At which shear strain ε_xy would the energy above the undeformed crystal of SrTiO3 (cubic perovskite) come to 3.1 meV/atom, within 0.3 meV/atom? We answered this with LDA runs in the unnamed plane-wave code. The search was limited to the settings for which runs were possible, namely +0.33, +0.67, +1, +1.33, +1.67 and +2 %.

A first run at +0.67 % gave 0.7 meV/atom.

Because the energy rises as the crystal is deformed further, and the value so far was too low, we moved to +1.67 %. It gave 4.7 meV/atom.

The results at +0.67 % and +1.67 % bracketed the target. A run at +1.33 %, between the two, gave 3.0 meV/atom.

It was within the tolerance, so the search stopped there.